What strain along [001] under uniaxial stress gives BaZr2PbO6 (P4/mmm) the minimum direct gap we are after

To find the strain along [001] under uniaxial stress at which BaZr2PbO6 (P4/mmm) has a minimum direct gap of 3.53 eV (within 0.01 eV), I did a series of PBEsol runs with GPAW. Bear in mind that the only settings available for runs are -1.6, -0.8, 0, +0.8 and +1.6 %.

To begin with I did a run at 0 % and got 3.43 eV.

Since the result is below the target and one run says nothing about the direction, I ran a second calculation at −1.6 %, which came to 3.53 eV. That falls within the tolerance, so no further runs were needed.